# Tuning the in-plane stress of AlInAg2Te4 (I-4) by biaxial strain in the (001) plane

Goal: find the biaxial strain in the (001) plane at which the in-plane stress of AlInAg2Te4 (I-4) equals −0.33 GPa to within 0.06 GPa. Method: PET-MAD-S 1.6 calculations in UPET. The available settings are -1.6, -0.8, +0.8 and +1.6 %. Values between them cannot be run.

The first setting tried is +1.6 %, which gives 0.63 GPa.

The next run uses −0.8 % and gives −0.31 GPa. This choice follows from two facts: the value so far is too high, and more stretching needs more tensile stress. No further runs are needed, because this value is within the tolerance. In total, the search took two runs.